How to pick, from crystals that contain niobium, a crystal with a chosen mean nearest-neighbour distance

Using MS-PBEl in VASP 6.6.1, we calculate the mean nearest-neighbour distance of one candidate at a time, looking among 13 crystals that contain niobium for one that gives 2.019 Å within 0.030 Å. Here is the mean atomic mass of each candidate, known before the search begins.

| candidate | structure | mean atomic mass (u) |
|---|---|---|
| NbAlN2 | P3m1 | 37 |
| Nb2NiSi2 | Immm | 60 |
| Nb6CN2 | P-31m | 66 |
| NbS | WC type | 62 |
| TaNbSi2C4 | P3m1 | 47 |
| NbMo5 | P4/mmm | 95 |
| Nb2MoO8 | Cmm2 | 37 |
| ScNbO4 | Cmmm | 34 |
| Ta2NbCN2 | Pm | 82 |
| Nb2GaC | R-3m | 67 |
| Nb2PtSi2 | Immm | 87 |
| NbAl3 | I4/mmm | 43 |
| NbVN2 | P3m1 | 43 |

A useful pattern from earlier results: among crystals that contain niobium, a higher mean atomic mass mostly comes with a larger mean nearest-neighbour distance. We will use this as a guide.

The first candidate is Ta2NbCN2, and its mean nearest-neighbour distance comes out as 2.090 Å.

The result is above the target. Following the rule of thumb, we move to a lower mean atomic mass and choose Nb2GaC (67 u), which gives 2.344 Å.

The rule of thumb did not hold for Nb2GaC, whose result moved away from the target. Other things besides the mean atomic mass play a role, so the search goes on. To bring the value down toward the target, we try NbAl3, with a lower mean atomic mass of 43 u. The result is 2.720 Å.

For NbAl3 the value went the wrong way, which the rule of thumb did not predict. This shows the mean atomic mass is only part of the story, and the search continues. We are above the target, so we go to ScNbO4, whose mean atomic mass of 34 u is lower. This gives 2.005 Å.

This is within the tolerance of the target, so this crystal is the one we were looking for.